Problem: find the pressure for which the longitudinal speed of sound of MgSe (rock salt) is 5.701 km/s, within 0.030 km/s. Method: calculations with PBEsol, carried out in Quantum ESPRESSO. We are restricted to runs at 0, 1.5, 3, 4.5 and 6 GPa.

A first run is made at 0 GPa, and it gives 5.414 km/s. Next comes 1.5 GPa, which gives 5.561 km/s. It is chosen because the first run, made at the extreme setting, gave a value that was too low, so only settings on the opposite side are left to try. A straight line through the last two runs reaches the target at about 2.9 GPa. The nearest available setting is 3 GPa, which gives 5.696 km/s. This is within the tolerance of the target, so the search ends here.